# Strain along [1-100] under uniaxial stress and the density of Ru6WMo (P-6m2)

The task for Ru6WMo (P-6m2) is to find the strain along [1-100] under uniaxial stress that brings its density to 12.976 g/cm³, within 0.007 g/cm³, using PBE calculations in VASP. Only -2.25, -1.5, -0.75 and 0 % are available as settings for the runs.

Starting point 0 % yields 12.886 g/cm³. With the value too low and the fact that stretching a crystal usually lowers its density, −0.75 % is the next setting to run. It yields 12.937 g/cm³.

From the last two runs, a linear estimate gives roughly −1.32 %. The closest setting that can be run is −1.5 %, and it yields 12.979 g/cm³. Close enough to 12.976 g/cm³. Done after three runs.